The aim is to determine at which pressure the mean nearest-neighbour distance of Cd4TeSeS2 (Pm) reaches 2.5673 Å, within 0.0020 Å. This is addressed with calculations at the PET-OMAD-S level in UPET 0.3.1. Calculations are available only at 0, 0.5, 1, 1.5 and 2 GPa.

Starting at 0 GPa, the calculation gives 2.5721 Å.

Pressure usually brings the atoms closer together, as is known. As the value so far is too high, the search continues with 1 GPa, which produces 2.5571 Å.

A straight line through the two most recent results suggests the target near 0.32 GPa. The closest available setting is at 0.5 GPa, and there the value is 2.5644 Å.

The results for 0 GPa and 0.5 GPa, two neighbouring settings, enclose the target of 2.5673 Å, and no setting between them is available. Neither result is within the tolerance. The closer one is 0.5 GPa, with 2.5644 Å, and a straight-line estimate reaches the target at about 0.31 GPa.